The target is a transverse speed of sound of 4.55 km/s ± 0.09 km/s. Among 10 crystals of space group P3m1 that contain phosphorus, candidates are calculated one by one using r2SCAN (unnamed code).

For each candidate, the mean nearest-neighbour distance is available from earlier calculations and is given in the table below.

| candidate | mean nearest-neighbour distance (Å) |
|---|---|
| In3AsPN | 2.3841 |
| TaWMoP3 | 2.4693 |
| Ga4SbAs2P | 2.4499 |
| Al3PN2 | 1.9648 |
| GaIn2As2P | 2.5141 |
| TiTaMoP3 | 2.4812 |
| In3AsP2 | 2.5709 |
| In6Sb3As2P | 2.6935 |
| Al6Sb3As2P | 2.5123 |
| AlB2SbP2 | 2.1303 |

Previous results for crystals of space group P3m1 that contain phosphorus establish a tendency for the transverse speed of sound to be lower where the mean nearest-neighbour distance is larger. The search makes use of this. Starting with In3AsPN, the transverse speed of sound is 2.29 km/s. The result is too low. Next is a crystal with a smaller mean nearest-neighbour distance: Al3PN2, with 1.9648 Å. It gives 5.04 km/s. The next candidate, AlB2SbP2, has a larger mean nearest-neighbour distance of 2.1303 Å, chosen because the last result was too high. Its result is 4.58 km/s. As this result lies within tolerance of the target value, this crystal is the one sought.